At which biaxial strain in the (001) plane does the mean nearest-neighbour distance of Cu3AsS4 (P-43m) reach 2.264 Å, within 0.001 Å? This is answered here by calculations with r2SCAN in GPAW. Calculations are available only at the following settings: -2.4, -1.6, -0.8 and 0 %.

The search starts at 0 %, and the value there is 2.280 Å. The value so far is too high. Since stretching a crystal usually moves its atoms apart, the next setting to try is -0.8 %, which gives 2.275 Å.

A linear estimate from the last two results puts the target near -2.56 %. We run the closest available setting, -2.4 %, and obtain 2.264 Å. This meets the target within the tolerance, and the search stops after three runs.